We looked for the number of layers at which the band gap of LiHO (P4/nmm) comes to 4.73 eV, allowing a tolerance of 0.01 eV. Each run used r2SCAN+D3(BJ) in the unnamed plane-wave code. Calculations are available only at the following settings: 1, 2, 3 and 4 layers.

A first calculation at 3 layers yields 4.64 eV. The value is below the target. With only one point the direction is not yet known, so we tried 2 layers next and got 4.67 eV. The change went the right way but too little. Pushing on to 1 layer gives 4.73 eV. That is close enough to the target of 4.73 eV, and the search ends.